## How the biaxial strain in the (100) plane controls the in-plane stress of AlGaIn2Sb4 (Pm)

For AlGaIn2Sb4 (Pm), the in-plane stress depends on the biaxial strain in the (100) plane. The aim is an in-plane stress of 0.5 GPa, within 0.1 GPa. We calculate it with PET-OMAD-S in UPET. Calculations are available only at the following settings: -1.6, -0.8, +0.8 and +1.6 %.

The first run, at −0.8 %, gives −0.5 GPa. The current value is too low. We recall that more stretching needs more tensile stress. This points to +1.6 % as the next setting, and the calculation gives 0.9 GPa.

On a linear estimate, the target lies at about +0.91 %. The nearest setting we can use is +0.8 %. There the value is 0.5 GPa. This lies within the tolerance of the target, so the search ends.